Problem: which of 11 crystals that contain titanium has a density of states near the Fermi level of 0.30 states/eV per atom, within 0.03 states/eV per atom? I calculate the density of states near the Fermi level with BLYP in SIESTA 5.4.2, one candidate at a time. The table below shows the volume per atom for every candidate, taken from earlier calculations.

```
candidate,structure,volume per atom (Å³)
TiAl,P4/mmm,16.907
ZrTi2N3,I4/mmm,11.041
TiAl3,Imm2,17.032
TiMo3N4,P2/m,10.453
Sr2TiNbO6,P4/mmm,13.262
TiVO4,Cmmm,10.662
TiAlNiCu,F-43m,13.705
TiAl2Cu,R3m,16.035
HfTi3,P4/mmm,19.194
TiAlCuIr,F-43m,14.795
TiB2,P6/mmm,8.882
```

I choose using a trend from earlier results for crystals that contain titanium: where the volume per atom is larger, the density of states near the Fermi level is mostly higher as well. First I calculate HfTi3: 1.88 states/eV per atom. To bring the value down I need a smaller volume per atom, so I calculate TiMo3N4 (10.453 Å³) and find 0.49 states/eV per atom. The straight line through the last two results crosses the target at a volume per atom of about 9.258 Å³. I therefore calculate TiB2 (8.882 Å³), which gives 0.15 states/eV per atom. After three runs, the results and the rule that guided the search place the wanted crystal at a volume per atom between 8.882 Å³ and 10.453 Å³. None of the candidates I have not yet tried has a volume per atom in that range, so the search ends without a match. The closest result I obtained was that of TiB2, at 0.15 states/eV per atom.